Finding the biaxial strain in the (010) plane that gives Pb4Te2SeS (Pmm2) the wanted in-plane stress

At which biaxial strain in the (010) plane does the in-plane stress of Pb4Te2SeS (Pmm2) come to 0.72 GPa, within 0.20 GPa? We answer this with calculations using PBE in VASP 6.6.1. Only the settings -1.6, -0.8, +0.8 and +1.6 % were available for the calculations.

Our first run is at +1.6 %, and it comes out at 1.40 GPa. The value so far is too high. Since more stretching needs more tensile stress, the next setting should lie on the side that corrects this, so we try -0.8 %, which gives -1.01 GPa. A linear estimate from the last two runs puts the target near +0.92 %, so we run at +0.8 %, the closest setting available, and get 0.79 GPa. The result is within the tolerance, so the search is complete after three runs in total.

For reference, every run from this section is collected in the following table, in the order it was carried out.

| strain (%) | in-plane stress (GPa) |
|---|---|
| 1.6 | 1.40 |
| -0.8 | -1.01 |
| 0.8 | 0.79 |